### Selection by Fermi velocity from crystals of two elements

I ask which of 10 crystals of two elements has a Fermi velocity of 4.2 ×10⁵ m/s, within 0.2 ×10⁵ m/s, and calculate the Fermi velocity for one candidate at a time with HSE03 in the unnamed code. I list the volume per atom of each candidate as found in earlier calculations.

```json
[
  {"candidate": "VMo3", "structure": "Immm", "volume per atom (Å³)": 14.799},
  {"candidate": "WMo3", "structure": "Immm", "volume per atom (Å³)": 15.528},
  {"candidate": "AlPt", "structure": "CsCl type", "volume per atom (Å³)": 14.424},
  {"candidate": "NbMo3", "structure": "Immm", "volume per atom (Å³)": 15.954},
  {"candidate": "ZnSe", "structure": "rock salt", "volume per atom (Å³)": 19.009},
  {"candidate": "AlNi", "structure": "CsCl type", "volume per atom (Å³)": 11.768},
  {"candidate": "TiAl", "structure": "P4/mmm", "volume per atom (Å³)": 16.052},
  {"candidate": "TiMo3", "structure": "Immm", "volume per atom (Å³)": 15.449},
  {"candidate": "CoSi2", "structure": "fluorite", "volume per atom (Å³)": 12.414},
  {"candidate": "WN", "structure": "WC type", "volume per atom (Å³)": 10.053}
]
```

In earlier results for crystals of two elements, crystals with a larger volume per atom mostly had a lower Fermi velocity. I rely on this when picking the next candidate.

Beginning with AlPt, I get 10.9 ×10⁵ m/s. To bring the value down I take ZnSe, whose volume per atom of 19.009 Å³ is larger. It yields 4.1 ×10⁵ m/s. This is the crystal I was looking for.